The aim was to find the pressure that brings the lattice parameter c of InSn (Cmme) to 10.519 Å, within 0.007 Å. The calculations used rev-vdW-DF2 in CP2K 2026.2. Only the settings 0, 0.5, 1 and 1.5 GPa can be computed.

A first calculation at 0 GPa yielded 10.652 Å. So far the result is too high. It is known that pressure usually shortens the lattice parameters. The search therefore moves to 0.5 GPa. There the value is 10.606 Å. A straight line through the last two runs reaches the target at about 1.45 GPa. The nearest available setting is 1.5 GPa, which gave 10.520 Å. This lies within the tolerance of the target value. No further runs are needed.